At which share of Ge replaced by P does the lattice parameter a of WGe (P2_13) come to 4.996 Å, within 0.002 Å? Calculations with PBE in the unnamed code give the answer. Calculations are available only at the following settings: 0, 6.25, 12.5 and 25 %.

A first calculation at 0 % yields 5.004 Å.

The first run was made at an extreme setting, and the result was above the target. Only one side of the range is left to try. With 6.25 % the value is 4.996 Å.

This meets the target within the tolerance. In total the search took two runs.